The goal is a mean nearest-neighbour distance of 2.24 Å, within 0.03 Å, among 11 crystals of space group P3m1. Each candidate is calculated in turn, using SevenNet-0+D3(BJ) in SevenNet. Known values of mean atomic mass for all candidates:

```
candidate,mean atomic mass (u)
Bi4Sb2Te5Se,149.70
ZnCdTe2,108.25
LaScO3,46.37
W4SeS7,86.56
ScAl3N4,22.74
Mo2Te2SeS,93.02
In4Se3S,91.03
ZnBeCdTe3,94.93
GaInN2,53.14
GaInTeSe,97.78
In8TeSe4S3,91.14
```

The choice is guided by earlier results for crystals of space group P3m1: where the mean atomic mass is higher, the mean nearest-neighbour distance is mostly larger as well.

The first candidate is Bi4Sb2Te5Se, with a mean nearest-neighbour distance of 3.05 Å. Above target, so we choose a lower mean atomic mass. GaInN2 (53.14 u) gives 2.00 Å. A straight line through the last two results puts the target at a mean atomic mass of about 75.21 u. Of the candidates left, W4SeS7 comes nearest with 86.56 u, and it gives 2.42 Å. Of all the crystals tried in three runs, W4SeS7 came closest, at 2.42 Å. The results and the rule guiding the search point to a mean atomic mass between 53.14 u and 86.56 u for the wanted crystal, yet no untried candidate lies in that window, so the search stops without a match.